We want to find the pressure at which ScSb (rock salt) has a Fermi velocity of 7.077 ×10⁵ m/s, within 0.020 ×10⁵ m/s. To find it, we use calculations with LDA, carried out in Quantum ESPRESSO. Calculations are available only at the following settings: 0, 1.5, 3 and 6 GPa.

We start at 0 GPa and obtain 6.959 ×10⁵ m/s. Since the first run already sat at one end of the range of settings and its value was too low, the remaining candidates all lie on one side of it. Of these, 3 GPa comes next, and it gives 7.208 ×10⁵ m/s. A straight line through the last two runs reaches the target at about 1.4 GPa. The nearest available setting is 1.5 GPa, which gives 7.088 ×10⁵ m/s. This is within the tolerance of the target, so the search ends here.